Task: among 12 crystals that contain phosphorus, find one with a band gap of 1.335 eV, within 0.060 eV. The band gap is calculated one candidate at a time with PBEsol in GPAW. All crystals were relaxed with r2SCAN first. For all candidates, the mean atomic mass is available beforehand:

| candidate | structure | mean atomic mass (u) |
|---|---|---|
| AlPO4 | I-4 | 20.33 |
| CuAg2PSe4 | I-4 | 78.27 |
| AlIn7P8 | P-42m | 67.41 |
| Sn3P4 | P-43m | 68.58 |
| AlGa2In2P5 | C2 | 55.09 |
| GaAlP2 | R3m | 39.66 |
| Al3In5Sb5P3 | Pm | 84.80 |
| Be3InAs2P | P-6m2 | 46.10 |
| Ga6Sb2AsP3 | C2 | 69.14 |
| Al3Ga2P5 | Cm | 37.53 |
| Ga3As2P | I-4m2 | 65.00 |
| B2PN | Pmn2_1 | 16.65 |

Among crystals that contain phosphorus, those with a higher mean atomic mass mostly have a smaller band gap, according to earlier results. The choice follows that. To begin, AlIn7P8 was calculated. It gives 0.791 eV. To bring the value up, the next candidate has a lower mean atomic mass: Ga3As2P (65.00 u). It returns 0.866 eV. Below target, so AlGa2In2P5 is chosen for its lower mean atomic mass of 55.09 u. It yields 1.294 eV. This is the crystal that was looked for.